The question is which pressure brings the density of SrTi2PbS6 (P4/mmm) to 4.74 g/cm³, within 0.01 g/cm³. It is answered by PBEsol calculations carried out with VASP. Runs are available at 0, 1, 2 and 3 GPa and at no intermediate or further settings.

At 0 GPa, the first calculation gives 4.64 g/cm³. The result so far is too low. Since pressure raises the density, the next run used 2 GPa, which gave 4.74 g/cm³. This is sufficiently close to the target of 4.74 g/cm³, so the search ends after two runs.